The question here is what strain along [001] under uniaxial stress brings the minimum direct gap of SiGeO4 (C2) to 7.886 eV, within 0.010 eV. Runs with GLLB-SC in GPAW 26.7.0 are used to find it. The crystal structures had been relaxed with r2SCAN before these calculations were made. The data set contains runs for 0, +1.5, +3 and +4.5 %, and for no other settings.

A first run is made at 0 %. It gives 7.699 eV. The search started at one end of the available settings. That first value is too low, so the remaining candidates all lie on one side, and +1.5 % comes next. Its result is 7.722 eV. The last step went the right way but not far enough, so the next run is at +3 %, further on. It gives 7.771 eV. The result came closer to the target but did not reach it, so the search continues to +4.5 %. There the result is 7.889 eV. This is within the tolerance, and the search ends after four runs. If one interpolates between the runs, a value of exactly 7.886 eV corresponds to about +4.46 %.

The following table gives each of these runs in turn, in the same order as they were carried out.

```
strain (%),minimum direct gap (eV)
0,7.699
1.5,7.722
3,7.771
4.5,7.889
```